The task: find one of 15 crystals of three elements whose density is 7.573 g/cm³, within 0.200 g/cm³. We calculate candidates one by one with r2SCAN+rVV10 in VASP 6.6.1.

For all candidates the mean atomic mass is known in advance. Here it is:

```json
[
  {"candidate": "InNiSn", "structure": "half-Heusler", "mean atomic mass (u)": 97.41},
  {"candidate": "ReMo3Te8", "structure": "Pmm2", "mean atomic mass (u)": 124.57},
  {"candidate": "W2MoO9", "structure": "P-3m1", "mean atomic mass (u)": 50.64},
  {"candidate": "ScPdSb", "structure": "half-Heusler", "mean atomic mass (u)": 91.05},
  {"candidate": "NaBiS2", "structure": "I4_1/amd", "mean atomic mass (u)": 74.02},
  {"candidate": "WTeS", "structure": "P-6m2", "mean atomic mass (u)": 114.50},
  {"candidate": "Al2AsN", "structure": "P4/mmm", "mean atomic mass (u)": 35.72},
  {"candidate": "LiHgAs", "structure": "half-Heusler", "mean atomic mass (u)": 94.15},
  {"candidate": "AlPSe4", "structure": "I-4", "mean atomic mass (u)": 62.31},
  {"candidate": "HfSnSe", "structure": "P4/nmm", "mean atomic mass (u)": 125.39},
  {"candidate": "LaIrGe3", "structure": "I4mm", "mean atomic mass (u)": 109.80},
  {"candidate": "Ti2CS2", "structure": "I4/mmm", "mean atomic mass (u)": 34.37},
  {"candidate": "BaMgGa3", "structure": "I-4m2", "mean atomic mass (u)": 74.16},
  {"candidate": "PtSn3Se8", "structure": "P-3m1", "mean atomic mass (u)": 98.58},
  {"candidate": "RuWSi", "structure": "half-Heusler", "mean atomic mass (u)": 104.33}
]
```

For crystals of three elements, earlier results link the two properties: when the mean atomic mass is higher, the density is mostly higher. We choose candidates with this in mind.

First we calculate RuWSi. We get 10.712 g/cm³.

The result lies above the target. The next candidate needs a lower mean atomic mass. We take AlPSe4 (62.31 u) and get 4.002 g/cm³.

A straight line through the last two results puts the target at a mean atomic mass of about 84.67 u. ScPdSb comes nearest among those left, with 91.05 u. It gives 7.153 g/cm³.

A straight line through the two latest results points to a mean atomic mass near 94.88 u. The remaining candidate closest to this is LiHgAs (94.15 u). The calculation yields 7.537 g/cm³.

That matches the target of 7.573 g/cm³, and we stop here after four runs.